Searching among crystals of the CsCl type for a given elastic constant C12

Which of 11 crystals of the CsCl type has an elastic constant C12 of 57.69 GPa, give or take 6.00 GPa? To answer this, we calculate the elastic constant C12 of one candidate after another, using PBE in GPAW. The table below lists the volume per atom of every candidate, taken from earlier calculations.

| candidate | volume per atom (Å³) |
|---|---|
| ScCd | 22.1 |
| TaNb | 18.2 |
| WMo | 15.9 |
| NaPb | 28.5 |
| CdCu | 16.3 |
| RuGe | 14.0 |
| CuHg | 16.9 |
| NiB | 8.0 |
| NiGe | 13.1 |
| TiAu | 17.6 |
| SrHg | 32.7 |

Earlier results for crystals of the CsCl type show that those with a larger volume per atom mostly have a lower elastic constant C12, and we use this to guide the choice of candidates.

As a first candidate we take RuGe, which gives 123.25 GPa. Too high. A crystal with a larger volume per atom should bring us closer, so we try ScCd with 22.1 Å³, which gives 58.77 GPa. At 58.77 GPa, the result for ScCd meets the target of 57.69 GPa, and the search is complete after two runs.